The following runs, performed with PET-OMAD-S in UPET, seek the strain along [0001] under uniaxial stress that brings the volume per atom of CuSe (P6_3/mmc) to 19.24 Å³, with a tolerance of 0.03 Å³. Calculations are available only at the following settings: -2, -1, 0, +1 and +2 %.

A first calculation at 0 % returns 19.37 Å³.

So far the result is too high. It is known that stretching a crystal usually gives it more volume. The search therefore moves to -1 %, which yields 19.24 Å³. This lies within the tolerance around the target of 19.24 Å³, and the search ends after two runs.